**Finding a crystal with a given change in volume per atom among tantalum-doped crystals that contain carbon**

Which crystal has a change in volume per atom of 0.321 %, within 0.070 %? There are 14 tantalum-doped crystals that contain carbon to choose from. We calculate the change in volume per atom for one at a time, with PET-OMat-S in UPET. Each candidate's distance to the site's neighbours is known from earlier calculations and is shown in the table.

| candidate | crystal structure | defect | mean distance to neighbours (Å) |
|---|---|---|---|
| ZrCdSeC | P3m1 | Ta-doped, cell of 36 atoms | 1.8803 |
| Zr2BC | R-3m | Ta-doped, cell of 28 atoms | 2.3229 |
| TiSiC2 | P3m1 | Ta-doped, cell of 36 atoms | 2.0341 |
| ZrHf2BC2 | P3m1 | Ta-doped, cell of 24 atoms | 2.3180 |
| NbC | I4/mmm | Ta-doped, +0.75% biaxial strain in the (001) plane, cell of 32 atoms | 2.2296 |
| Ti2AlC | P6_3/mmc | Ta-doped, cell of 32 atoms | 2.1376 |
| Hf2Nb2CN3 | Pm | Ta-doped, cell of 32 atoms | 2.2411 |
| Hf2Ti3C2N3 | R3m | Ta-doped, cell of 40 atoms | 2.2253 |
| Zr5Ga2C3 | R-3m | Ta-doped, cell of 30 atoms | 2.3193 |
| ZrC | rock salt | Ta-doped, cell of 32 atoms | 2.2877 |
| Hf4CN3 | Cmmm | Ta-doped, cell of 32 atoms | 2.2692 |
| NbWSi3C5 | P3m1 | Ta-doped, cell of 40 atoms | 2.0877 |
| TiSi2C3 | P3m1 | Ta-doped, cell of 48 atoms | 2.0308 |
| Hf4CN | Cmmm | Ta-doped, cell of 24 atoms | 2.1953 |

Earlier results for tantalum-doped crystals that contain carbon show that those with a larger distance to the site's neighbours mostly have a smaller change in volume per atom. We use this to choose the next candidate. We start with Ta-doped Hf2Nb2CN3. The result is -0.223 %. We are too low. A crystal with a smaller distance to the site's neighbours should help. Ta-doped Ti2AlC has 2.1376 Å and gives 0.341 %. This crystal meets the target of 0.321 %. We stop after two runs.